## A screen of crystals of space group P-6m2 for a desired elastic constant C11

Among 10 crystals of space group P-6m2, the search is for a crystal with an elastic constant C11 of 235 GPa, within 20 GPa, and the candidates are taken one by one and calculated with PET-MAD-S 1.6 using UPET 0.3.1.

The volume per atom of each candidate, known from earlier calculations, is listed in the following table.

```
candidate  volume per atom (Å³)
KPb2PCl2                   29.0
LuZn3As2P                  24.8
LiY6Sc                     30.5
Zr2HfNbN4                  11.5
Ba2Ag2CS                   24.1
InAg4Ge                    18.6
TaNbCN                     11.2
Tl3Br2Cl                   35.9
Ta2WN3                     10.5
Ti7NbS8                    15.0
```

The choice of candidates is guided by earlier results for crystals of space group P-6m2, in which the elastic constant C11 is mostly lower where the volume per atom is larger.

For the first candidate, LiY6Sc, the result is 59 GPa.

This falls short of the target, and the search therefore turns to a crystal with a smaller volume per atom, namely Ba2Ag2CS (24.1 Å³). Its result is 80 GPa.

With the value too low, the next choice is InAg4Ge, which has a smaller volume per atom of 18.6 Å³ and gives 95 GPa.

The result is too low, so a candidate with a smaller volume per atom is needed, and Zr2HfNbN4, at 11.5 Å³, gives 486 GPa.

A linear estimate from the two latest results gives a volume per atom of about 16.1 Å³ for the target, and Ti7NbS8, which at 15.0 Å³ comes nearest among the remaining crystals, gives 198 GPa.

After five runs, the search ends without a match. Taken together with the rule that guided the selection, the results so far place the wanted crystal at a volume per atom between 11.5 Å³ and 15.0 Å³, yet none of the candidates still untried falls within that interval. The closest result obtained was that of Ti7NbS8, at 198 GPa.